Which of the bismuth-doped crystals had the change in volume per atom we wanted

Here the task was to find, among 9 bismuth-doped crystals, a crystal with a change in volume per atom of 2.961 % (tolerance 0.100 %). We worked through them one by one with PET-OMat-S calculations in UPET. Earlier calculations had already given us the distance to the site's neighbours of all the candidates. They are listed here.

| candidate | crystal structure | defect | mean distance to neighbours (Å) |
|---|---|---|---|
| MgZn2Cd3Te6 | P3m1 | Bi-doped, cell of 36 atoms | 2.818 |
| NbGeSb | P4/nmm | Bi-doped, cell of 24 atoms | 3.114 |
| Ag4SeS | Amm2 | Bi-doped, cell of 24 atoms | 2.948 |
| Si5GeSn2 | R3m | Bi-doped, cell of 32 atoms | 2.733 |
| HfSi2SnO8 | I-4m2 | Bi-doped, cell of 48 atoms | 2.356 |
| GaAs | wurtzite | Bi-doped, cell of 48 atoms | 2.691 |
| SrTiO3 | P4mm | Bi-doped, cell of 30 atoms | 2.190 |
| Ag2Te | P2_1/c | Bi-doped, cell of 24 atoms | 3.023 |
| TaSi4C5 | P3m1 | Bi-doped, cell of 40 atoms | 2.390 |

Among bismuth-doped crystals, earlier results showed a larger distance to the site's neighbours mostly going with a smaller change in volume per atom, and that guided which candidate we picked.

The search began with Bi-doped SrTiO3, at 6.949 %. The value was too high. Next came Bi-doped Si5GeSn2, a crystal with a larger distance to the site's neighbours (2.733 Å), and it gave 2.908 %. So this was the crystal we had been looking for.